Using PBEsol in Quantum ESPRESSO 7.5, the volume per atom was calculated for one candidate at a time, to find which of 14 crystals of space group R3m that contain oxygen reaches 11.00 Å³, within 0.20 Å³.

For each candidate the mean atomic mass is already known. It is listed here.

```
candidate    mean atomic mass (u)
SrCaTi2O6                   31.94
BaMgTi2O6                   35.34
TiZn3NiSiO8                 32.77
Mg4Zn3O7                    28.95
ZnAlGa3CdO8                 38.71
AlCuO2                      30.63
ZrGe2SnO6                   45.12
ZrHfPb2O6                   78.01
MgZnAl3GaO8                 26.31
In2Cd3O6                    60.26
GaAsO3                      38.53
CoPtSeO                     87.25
AlInCdO4                    45.46
ZrHfGe2O6                   51.10
```

Within crystals of space group R3m that contain oxygen, the mean atomic mass and the volume per atom have mostly risen together in earlier results: a higher mean atomic mass, a larger volume per atom. That helps decide where to look.

Starting with Mg4Zn3O7, the calculated volume per atom is 9.51 Å³. The value falls short, which points to a crystal with a higher mean atomic mass. Next is ZrGe2SnO6 (45.12 u), giving 13.95 Å³. Drawing a straight line through the two most recent results gives a mean atomic mass of roughly 34.38 u. Among those left, BaMgTi2O6 (35.34 u) is nearest, and its result is 12.28 Å³. Too high, so we looked for a lower mean atomic mass. The choice is AlCuO2, whose mean atomic mass is 30.63 u, and the result is 10.98 Å³. That settles it. This crystal is the one looked for, after four runs in total.